### Search over biaxial strain in the (111) plane for a given density of BaCaTi2O6 (Fm-3m)

The runs below seek the biaxial strain in the (111) plane at which BaCaTi2O6 (Fm-3m) has a density of 5.09 g/cm³, within 0.01 g/cm³. All of them were carried out with r2SCAN in VASP 6.6.1. Because runs are possible only at -1.5, -0.75, 0, +0.75 and +1.5 %, any setting outside this list lies beyond what the data set can address.

The initial run is made at 0 % and gives 5.04 g/cm³.

The result up to here was too low. Given that stretching a crystal usually lowers its density, the appropriate next setting was −0.75 %, and it gave 5.09 g/cm³. The target is reached at −0.75 %, with 5.09 g/cm³. This took two runs in all.